The pressure is adjusted until the volume per atom of Ca2CuSbO4 (P4/mmm) lies within 0.1 Å³ of 12.2 Å³. Each run uses MACE-MPA-0 as implemented in MACE. Runs could be carried out at 0, 5, 10, 15 and 20 GPa and at no other setting.

The initial setting is 0 GPa. It gives 14.2 Å³. The last result was too high. The correction follows from the fact that pressure lowers the volume per atom. The next run was made at 5 GPa. This gave 13.4 Å³. The result moved toward the target without reaching it. A run further along, at 10 GPa, gives 12.7 Å³. The last two runs suggest, by a linear estimate, a setting of about 13.6 GPa. The closest available one is 15 GPa. It gives 12.2 Å³. With this result, the target of 12.2 Å³ is met within the tolerance. The search is complete.